Finding the share of Ti replaced by Zr that gives HfTiN2 (P2/m) a chosen lattice parameter a

Here we look for the share of Ti replaced by Zr at which the lattice parameter a of HfTiN2 (P2/m) equals 5.5447 Å, within 0.0100 Å, based on PBEsol calculations in VASP. Runs are available only at the following settings: 0, 33.3, 66.7 and 100 %.

The search starts at 33.3 %, which gives 5.4086 Å.

Too low so far. To find out which way to move, a second run is done at 66.7 %, with a result of 5.4831 Å.

From a straight line through the two latest results, the target should be reached at roughly 94 %. At 100 %, the nearest setting available, the result is 5.5503 Å.

This is close enough to 5.5447 Å, so no further runs are needed.